At which biaxial strain in the (001) plane does the density of Al2NiCu (P4/mmm) reach 5.844 g/cm³, within 0.007 g/cm³? This is answered here by calculations with PBEsol in Quantum ESPRESSO. Keep in mind that runs exist only for 0, +1.2, +2.4 and +3.6 %, so the answer must be one of these settings.

Run one is made at +1.2 %. It gives 5.931 g/cm³.

The value so far is too high. Since stretching a crystal usually lowers its density, the next setting to try is +3.6 %, which gives 5.841 g/cm³. Since this lies within the tolerance, the search is finished.